## Finding the pressure that gives Mg3ZnO4 (Pm-3m) the wanted lattice parameter a

We looked for the pressure at which the lattice parameter a of Mg3ZnO4 (Pm-3m) comes to 4.07 Å, give or take 0.01 Å. All runs were done with LDA in the unnamed plane-wave code. The available runs cover 0, 5, 10, 15 and 20 GPa, and nothing in between or beyond.

At 0 GPa, the first result is 4.17 Å. So far the result is too high. We know that pressure usually shortens the lattice parameters, so the search moves to 5 GPa. That run gives 4.14 Å. The last two points, joined by a straight line, hit the target at about 16.7 GPa. At 15 GPa, the nearest setting on offer, the result is 4.08 Å. That is within the tolerance, so the search stops here.